Goal: an ionisation energy of 4.93 eV, within 0.06 eV, among 9 films with (11-20) faces. One candidate per run, calculated with RPBE in Quantum ESPRESSO. All calculations use structures relaxed earlier with PBEsol. Each candidate's band gap, as obtained in earlier calculations, is given here.

| candidate | crystal structure | film | band gap (eV) |
|---|---|---|---|
| Zn4CdS5(11-20) | R3m | 7.7 Å | 2.5 |
| AlGaAsN(11-20) | P3m1 | 7.0 Å | 1.0 |
| MgZnO2(11-20) | R3m | 9.7 Å | 2.1 |
| Al2O3(11-20) | R-3 | 9.6 Å | 3.8 |
| AlGaPN(11-20) | P3m1 | 8.6 Å | 1.2 |
| InAlSb2(11-20) | P3m1 | 11.2 Å | 0.9 |
| AlSb(11-20) | wurtzite | 8.7 Å | 1.3 |
| GeTe(11-20) | – | 10 Å, Ge at the surface | 0.5 |
| Ge3Pb2Te5(11-20) | – | 10 Å, Pb at the surface | 0.2 |

For films with (11-20) faces, the ionisation energy is mostly higher where the band gap is larger, according to earlier results. The next candidate is chosen on this basis.

1. Run 1: AlGaAsN(11-20), giving 4.76 eV.
2. Too low. A candidate with a larger band gap is next, AlGaPN(11-20) (1.2 eV), which gives 4.89 eV.

The search stops here, since this crystal matches 4.93 eV.